A density of 6.1 g/cm³, within 0.4 g/cm³, is sought among 10 crystals with the rock-salt structure, calculating the candidates one by one with PBE+D4 in the unnamed plane-wave code. The table gives the known mean atomic mass of each candidate.

| candidate | mean atomic mass (u) |
|---|---|
| WGe | 128 |
| FeO | 36 |
| CaSe | 60 |
| NaB | 17 |
| HfC | 95 |
| ZrN | 53 |
| NiO | 37 |
| ZrC | 52 |
| TiC | 30 |
| InP | 73 |

In crystals with the rock-salt structure, as earlier results show, the density mostly rises with the mean atomic mass, being higher where the mean atomic mass is higher, and the choice follows this.

The calculation for ZrN, taken first, yields 7.3 g/cm³.

Too high. Moving to a lower mean atomic mass, the next candidate is NiO (37 u), which gives 6.8 g/cm³.

Since the result lies above the target, the next candidate should have a lower mean atomic mass. The choice is TiC (30 u), giving 5.0 g/cm³.

A linear estimate from the last two results places the target near a mean atomic mass of 34 u. The closest remaining candidate is FeO (36 u), which gives 6.1 g/cm³.

This is the crystal in question, and no further candidates need be examined.